This search targets a density of 5.7 g/cm³, within 0.1 g/cm³, for Al4GaSb5 (Imm2), varying the share of Al replaced by In. All runs use PET-OMAD-S in UPET 0.3.1. Runs can be performed at 0, 25, 50, 75 and 100 %, and at no other setting.

Starting at 50 %, the calculation returns 5.1 g/cm³. Too low so far. The direction cannot be inferred from a single run, so the next run is at 0 %, with a result of 4.5 g/cm³. The last step went in the wrong direction, so the next run is at 75 %, on the other side. It gives 5.4 g/cm³. The linear estimate from the last two runs is about 100 %. The run is made at 100 %, the nearest available setting, and gives 5.7 g/cm³. The deviation from the target is within the tolerance. The search therefore ends.